Which of 13 crystals that contain tantalum has a density of states near the Fermi level of 1.04 states/eV per atom, within 0.03 states/eV per atom? We calculated the density of states near the Fermi level for one candidate at a time with PBE in SIESTA. Relaxation of the structures had been done with LDA ahead of these runs. For all candidates the mean atomic mass is already available:

```
candidate  structure  mean atomic mass (u)
Ba2TaFeO6     P4/mmm                 60.74
Ba2TaRuO6      Fm-3m                 65.27
Ta3Nb3C4        P3m1                 86.96
Ta2Ni         I4/mcm                140.20
TaMnAlNi       F-43m                 80.39
TaVC2           R-3m                 63.98
Ba2TaRuO6     P4/mmm                 65.27
ZrTaSiGe        Pmm2                 93.22
Ti3TaC4        P-43m                 46.57
TaNbRu6       P4/mmm                110.03
TaMoC2          R-3m                 75.23
TiTaWMo         Cmm2                127.15
Ta4AlGeC2      P-6m2                105.93
```

For crystals that contain tantalum, earlier results show that a higher mean atomic mass mostly goes with a higher density of states near the Fermi level. The choice of candidate follows this. The search starts with Ba2TaFeO6, giving 0.25 states/eV per atom. Below the target, hence a higher mean atomic mass: TiTaWMo, with 127.15 u, gives 1.02 states/eV per atom. So this is the one, and the search is complete after two runs.